A target minimum optical phonon frequency among crystals that contain gallium

The search asks which of 12 crystals that contain gallium has a minimum optical phonon frequency of 58.30 cm⁻¹, within 3.00 cm⁻¹. The minimum optical phonon frequency is calculated with PBEsol in the unnamed plane-wave code, one candidate at a time. For each candidate, the bulk modulus is already available from earlier calculations and is collected in the table that follows.

```
candidate,structure,bulk modulus (GPa)
Ga2InAsP2,Imm2,73
Sc4GaN5,I4/m,212
Ga7AsP6,Cm,83
ScGaAu,P6_3mc,106
GaInSb2,Cm,47
MgGa3Ni4,R-3m,150
Al2Ga4As3P3,P3m1,77
TiGa2Ag,P4/mmm,121
GaIn5SbP5,Pmm2,63
GaInAs2,P-4m2,61
Ga3CuP2Te2,P-4m2,69
GaIn4Sb3As2,Cm,48
```

In earlier results for crystals that contain gallium, a higher minimum optical phonon frequency mostly appears together with a higher bulk modulus, and the search used this relation to decide which candidates to calculate.

1. A first calculation, for Sc4GaN5, returns 101.97 cm⁻¹.
2. The result is too high. A crystal with a lower bulk modulus is chosen next, namely TiGa2Ag, with 121 GPa, and the calculation gives 110.59 cm⁻¹.
3. With TiGa2Ag, the result moved the wrong way despite the rule of thumb, so other factors besides the bulk modulus play a part. The search is continued. To bring the value down, the search turns to GaInSb2, which has a lower bulk modulus of 47 GPa. Its result is 41.88 cm⁻¹.
4. According to a linear estimate based on the last two results, a bulk modulus of about 65 GPa should meet the target. Of the remaining candidates, GaIn5SbP5 lies closest at 63 GPa, and the calculation returns 32.40 cm⁻¹.
5. Contrary to the rule of thumb, GaIn5SbP5 took the value further from the target. The bulk modulus evidently does not decide the outcome by itself, and the search goes on. To bring the value up, the search turns to ScGaAu, which has a higher bulk modulus of 106 GPa. Its result is 56.45 cm⁻¹.

This crystal is therefore the one the search was looking for, found after five runs.